## The electron affinity of MgO (rock salt) as a function of thickness of a film with (110) faces

The aim was to find the thickness of a film with (110) faces at which the electron affinity of MgO (rock salt) came to 3.22 eV, within 0.03 eV. The runs used PBE in VASP. Only a fixed set of settings was available for the simulations: 4.5, 10.5, 16.5 and 22.5 Å.

A first calculation at 16.5 Å yielded 2.56 eV.

The value was below the target, but one run gave no direction, so the next was made at 4.5 Å, giving 3.23 eV.

That settled it. The result lay within the tolerance, and two runs had been enough.